The task is to find which of 11 crystals that contain nitrogen has an effective hole mass of 0.619 mₑ, within 0.030 mₑ. The effective hole mass is calculated for one candidate at a time, with LDA in CP2K. All structures had first been relaxed with PBE. The minimum direct gap of every candidate is known from earlier calculations. It is listed below.

```
candidate         minimum direct gap (eV)
Cu3Ag3N2 (P-4m2)                     0.63
Sc7InN8 (C2/m)                       0.35
Si3Ge3N8 (Pm)                        3.35
Al5GaN6 (Cm)                         3.62
Al2GaN3 (Pm)                         3.05
ScGa2N3 (P6_3mc)                     2.03
B6PN5 (Cm)                           2.14
YSc2N3 (Cmcm)                        0.42
Zn2SiGeN4 (Pc)                       2.72
Al3Ga3In2N8 (Cm)                     1.29
AlGaInN3 (Cm)                        1.25
```

The candidates are crystals that contain nitrogen. For such crystals that contain nitrogen, earlier results link a larger minimum direct gap with a larger effective hole mass in most cases. The choice relies on this link.

The first candidate is Al3Ga3In2N8. Its effective hole mass comes out at 0.514 mₑ. The result is below the target. So a crystal with a larger minimum direct gap comes next: ScGa2N3, at 2.03 eV. It yields 0.613 mₑ. It matches the target of 0.619 mₑ. The search stops after two runs.